# Finding the biaxial strain in the (001) plane that gives KSbS2 (C2/c) a chosen static permittivity

At which biaxial strain in the (001) plane does KSbS2 (C2/c) reach a static permittivity of 16.72, within 0.10? We answer this with PBEsol calculations in VASP. The available settings are -2, -1, 0, +1 and +2 %, and runs are limited to these.

Starting at -1 %, the calculation yields 15.95. Too low so far. To find the right direction, a second run at 0 % is made, giving 15.33.

Drawing a straight line through the last two points puts the target near -2.2 %. We run the closest available setting, -2 %, and get 16.66. Since this falls within the tolerance, no further run is needed.